## Finding the biaxial strain in the (111) plane that gives ScAl3 (Cu3Au type) a chosen volume per atom

For ScAl3 (Cu3Au type), the task is to find the biaxial strain in the (111) plane at which the volume per atom equals 17.284 Å³ to within 0.030 Å³. The runs below are r2SCAN calculations done in the unnamed plane-wave code. The set of allowed settings is limited to 0, +0.8, +1.6 and +2.4 %.

A first calculation at 0 % yields 17.058 Å³. At this point the value is too low. It is known that stretching a crystal usually gives it more volume, so the search moves to +1.6 %. The result there is 17.496 Å³. A linear estimate from the last two runs puts the target near +0.83 %. The nearest setting we can use is +0.8 %. It gives 17.274 Å³. This is within the tolerance, so the search ends after three runs.